### Which pressure sets the lattice parameter a of Na5PF2 (P4/mmm) to a given value

For Na5PF2 (P4/mmm), I searched for the pressure that gives a lattice parameter a of 4.3479 Å within 0.0200 Å, using PBE+D3(BJ) in VASP 6.6.1. Only 0, 3, 6, 9 and 12 GPa can be run, and nothing in between.

I began at 0 GPa and got 4.5438 Å. The last value is too high, and pressure usually shortens the lattice parameters. The next setting is therefore 6 GPa, with a result of 4.3367 Å. That is within the tolerance of the target, so the search stops here after two runs. If exactly 4.3479 Å is wanted, interpolating the runs gives roughly 5.68 GPa.